Which share of Ta replaced by Zr gives TaSi2 (Fddd) the wanted lattice parameter a

Search for TaSi2 (Fddd): at what share of Ta replaced by Zr is the lattice parameter a equal to 4.947 Å, within 0.002 Å? Each run is a CHGNet 0.3.0 calculation in the chgnet package. Runs are available only at 0, 6.25, 12.5 and 25 %.

The search starts at 12.5 %. The result is 4.976 Å. The value is above the target. With one run the direction is not known, so the second run is at 25 %. Result: 4.978 Å. Moving in that direction does not help. At 6.25 %, on the other side, the result is 4.948 Å. This meets the target of 4.947 Å. No further runs.

Runs, in the order made:

| share replaced (%) | a (Å) |
|---|---|
| 12.5 | 4.976 |
| 25 | 4.978 |
| 6.25 | 4.948 |